Sought: the pressure at which ScAl3N4 (Pm-3m) has an electronic permittivity of 6.46, within 0.01. Calculated with PBE in the unnamed plane-wave code. Runs are possible only at the following settings: 0, 4, 8 and 12 GPa.

The search starts at 0 GPa, with a result of 6.61.
The result of the first run, made at an end of the range, is too high. Only settings on one side are left, and 4 GPa comes next, giving 6.55.
Going further, to 8 GPa, gives 6.51.
A straight line through the last two runs reaches the target at about 13.0 GPa. The nearest available setting, 12 GPa, gives 6.47.
That is close enough to the target, so the search stops here.